The aim is to find the biaxial strain in the (11-20) plane that gives TiVO3 (R3c) a mean nearest-neighbour distance of 1.922 Å, within 0.001 Å. This is worked out with a series of calculations using PET-OMat-S+D3(BJ) in UPET. Only -2.4, -1.6, -0.8 and 0 % are available as settings for the runs.

At 0 %, the first calculation comes out at 1.928 Å. Physics gives a clear hint here, since stretching a crystal usually moves its atoms apart. As the value so far is too high, the next step is −1.6 %, which yields 1.922 Å. With this result inside the tolerance, the search is complete after two runs.